Using CP2K with PBE+D3(BJ), we screen 13 crystals that contain oxygen one by one for a density of 8.09 g/cm³ within 0.20 g/cm³.

The mean atomic mass, already known, is listed for each candidate:

| candidate | mean atomic mass (u) |
|---|---|
| SrO10 (P4/mcc) | 22.5 |
| ZnO (wurtzite) | 40.7 |
| SnPbTeO2 (I4mm) | 97.1 |
| LaCuO2 (R-3m) | 58.6 |
| KNa2CuO2 (I4mm) | 30.1 |
| CuSnO2 (Pm) | 53.6 |
| Na3SbO4 (I-43m) | 31.8 |
| In2O3 (R-3c) | 55.5 |
| KLi7O4 (P-43m) | 12.6 |
| SrSn2PbO6 (Pmm2) | 62.8 |
| ZnGeO3 (C2/m) | 37.2 |
| CdH2O2 (P-3m1) | 29.3 |
| BaCaO2 (R-3m) | 52.4 |

Earlier results for crystals that contain oxygen show that a higher mean atomic mass mostly goes with a higher density, which guides the choice.

The calculation begins with ZnGeO3 and yields 5.70 g/cm³. Since the value lies below the target, we turn to LaCuO2, whose mean atomic mass is higher at 58.6 u. It gives 5.33 g/cm³. The result of LaCuO2 moved away from the target, against the rule of thumb, so the mean atomic mass is not all that counts. The search continues. Since the value lies below the target, we turn to SnPbTeO2, whose mean atomic mass is higher at 97.1 u. It gives 8.09 g/cm³. The search stops here: this is the crystal sought.